**Crystals that contain nitrogen screened by volume per atom**

Our candidates are 14 crystals that contain nitrogen. The goal is a volume per atom of 12.8 Å³, within 0.3 Å³. Each calculation uses r2SCAN in the unnamed plane-wave code and covers one crystal.

We do not need to calculate the mean atomic mass. It is known for all candidates:

| candidate | structure | mean atomic mass (u) |
|---|---|---|
| HfN | NiAs type | 96 |
| In2AsN | P3m1 | 80 |
| Ga2InN3 | Cmc2_1 | 49 |
| Ta2N | P-31m | 125 |
| Li3N | P6/mmm | 9 |
| GaN | Cm | 42 |
| CdSiN2 | P-4m2 | 42 |
| CsVN2 | Fd-3m | 53 |
| GaAl3N4 | Pm | 26 |
| B4As3N | P-43m | 35 |
| Si5CN8 | Pm | 19 |
| AlN | P1 | 20 |
| AlN | Cm | 20 |
| Mg3MoN4 | Pmn2_1 | 28 |

We can lean on earlier results for crystals that contain nitrogen. In those, crystals with a higher mean atomic mass mostly had a larger volume per atom. The choice follows this trend. First up is CdSiN2, with a volume per atom of 11.8 Å³. That is too low. So next we pick a crystal with a higher mean atomic mass: CsVN2, at 53 u. It gives 18.0 Å³. That is too high. So next we pick a crystal with a lower mean atomic mass: Ga2InN3, at 49 u. It gives 12.6 Å³. This is the crystal we were looking for.